We look for the pressure at which the volume per atom of Mg2AlTlCl8 (Cmmm) reaches 23.169 Å³ within 0.050 Å³, and answer this with PBEsol calculations in VASP. Only the settings 0, 0.5, 1, 1.5 and 2 GPa are open to calculation.

A first calculation at 0 GPa gives 25.750 Å³. The value so far is too high. Since pressure lowers the volume per atom, the next run moves to 0.5 GPa, which gives 23.780 Å³. The result approaches the target but does not reach it. A run further on, at 1 GPa, gives 23.512 Å³. Drawing a straight line through the last two results, we expect the target at about 1.64 GPa. The nearest setting, 1.5 GPa, yields 23.265 Å³. This moves toward the target without reaching it, so the next run lies further on, at 2 GPa. It gives 23.020 Å³. No available setting meets the target. The neighbours 1.5 GPa and 2 GPa bracket 23.169 Å³, yet both miss it by more than the tolerance. 1.5 GPa comes closest, at 23.265 Å³, and linear interpolation places the target near 1.70 GPa.